Which pressure sets the lattice parameter a of Cs2BaPbCl6 (P4/mmm) to a given value

Calculations with PBE in VASP were used to find the pressure at which the lattice parameter a of Cs2BaPbCl6 (P4/mmm) is 5.6860 Å, within 0.0200 Å. Only 0, 2, 4 and 6 GPa can be run, and nothing in between.

I began at 0 GPa and got 5.9053 Å. Current result: too high. Pressure usually shortens the lattice parameters, so the correction points one way, and 2 GPa is the next run. It gives 5.7394 Å. Right direction, too short. Going further, to 4 GPa, gives 5.6218 Å. The target of 5.6860 Å falls between the results for 2 GPa and 4 GPa, which are adjacent settings, and both miss it by more than the tolerance. Best available: 2 GPa, giving 5.7394 Å. A straight line between the two reaches the target near 2.9 GPa.